Matching a required band gap within crystals of space group R-3

The question is which of these 9 crystals of space group R-3 has a band gap of 4.1 eV, within 0.2 eV. The band gap is calculated with AM05 in Quantum ESPRESSO, one candidate at a time. All geometries come from an earlier relaxation with PBEsol. The following list gives the mean atomic mass of each candidate, known in advance.

| candidate | mean atomic mass (u) |
|---|---|
| Ir3RuO8 | 67.14 |
| Ta3RuO8 | 64.33 |
| CaMgC2O6 | 18.44 |
| Sr2ScTaO6 | 49.71 |
| CaPbC2O6 | 36.73 |
| Ba2TaBiO6 | 76.06 |
| Sr2LaTaO6 | 59.11 |
| CdSnO3 | 55.82 |
| La2PtGeO6 | 64.15 |

Among crystals of space group R-3, a higher mean atomic mass has mostly gone with a smaller band gap in earlier results, so the next candidate is chosen accordingly. I started with La2PtGeO6 and got a band gap of 0.0 eV. The result is below the target, so I moved to a crystal with a lower mean atomic mass, namely CaPbC2O6 at 36.73 u. It gives 4.1 eV. That matches the target within the tolerance, so the search stops with this crystal.